### Finding the biaxial strain in the (10-10) plane that gives KIn9CoNi (P-6m2) a chosen strain normal to the plane

We seek the biaxial strain in the (10-10) plane at which KIn9CoNi (P-6m2) has a strain normal to the plane of 0.855 %, to within 0.200 %, and determine it with PET-MAD-S 1.6 calculations in UPET. Calculations are available only at the following settings: -2.4, -1.2, +1.2 and +2.4 %.

The search starts at +1.2 %, where the calculation gives −0.891 %. The value so far is too low. Since a crystal that is stretched in a plane usually gets thinner across it, the next setting lies on the side that corrects this, and it is −1.2 %. It gives 0.923 %. The target of 0.855 % is thus met within the tolerance, and the search ends. Between the runs, interpolation puts the point where the value is exactly 0.855 % at about −1.11 %.